### Finding the pressure at which MnTe (NiAs type) has the desired Fermi velocity

The task is to find the pressure that gives MnTe (NiAs type) a Fermi velocity of 3.14 ×10⁵ m/s within 0.03 ×10⁵ m/s. Each run is a PBE calculation in PySCF 2.15.1. All geometries come from an earlier relaxation with PBEsol. We can run the calculations at 0, 2, 4 and 6 GPa and at no other setting.

The first run, at 0 GPa, gives 3.44 ×10⁵ m/s. The first result, taken at the outermost setting, exceeded the target. The search can only move one way from there, so 4 GPa followed, giving 3.16 ×10⁵ m/s. The value is acceptably close to 3.14 ×10⁵ m/s, so no further runs are needed.